PBE+U calculations in VASP are used to find, among 14 crystals that contain selenium, one with a density of 3.95 g/cm³. A result within 0.10 g/cm³ counts as a match. Candidates are calculated one by one. The table below gives the known mean atomic mass of every candidate.

| candidate | mean atomic mass (u) |
|---|---|
| MgMnSe2 (P-4m2) | 59.30 |
| NaMn2InSe4 (I-42m) | 70.45 |
| MnCdSe2 (Cm) | 81.32 |
| HgSe (zinc blende) | 139.78 |
| ZnSe (zinc blende) | 72.18 |
| CaCuSeO (Pmmm) | 49.65 |
| TlCuSe2 (I-42d) | 106.47 |
| ZnHgSeS (P3m1) | 94.25 |
| GaCuSeS (Cc) | 61.08 |
| Zn5CdTe3Se3 (P3m1) | 88.25 |
| MgZn5Te3Se3 (P3m1) | 80.91 |
| InCuSeS (Cc) | 72.35 |
| HgPb2SeS2 (P3m1) | 126.35 |
| CdSe (zinc blende) | 95.69 |

Among crystals that contain selenium, those with a higher mean atomic mass mostly have a higher density. The search uses this as a guide.

1. Starting with HgSe gives 7.53 g/cm³.
2. Above the target. The search turns to NaMn2InSe4, whose mean atomic mass is 70.45 u, a lower value. Its result is 4.02 g/cm³.

The search ends with this crystal, after two runs. Its result is within the tolerance.